At which biaxial strain in the (100) plane does Ti4CN3 (Cmmm) attain a mean nearest-neighbour distance of 2.102 Å, to within 0.001 Å? This was determined from AM05 calculations performed with SIESTA. Calculations are available only at the following settings: -1, -0.5, 0, +0.5 and +1 %.

An initial calculation at 0 % yields 2.109 Å.
Because stretching a crystal usually moves its atoms apart, a value that is too high indicates on which side the target lies. The next run was therefore made at −1 % and yielded 2.093 Å.
A linear estimate from the last two results places the target near −0.44 %. At the closest available setting, −0.5 %, we obtain 2.102 Å.
The tolerance is thus satisfied, and the search terminates after three runs.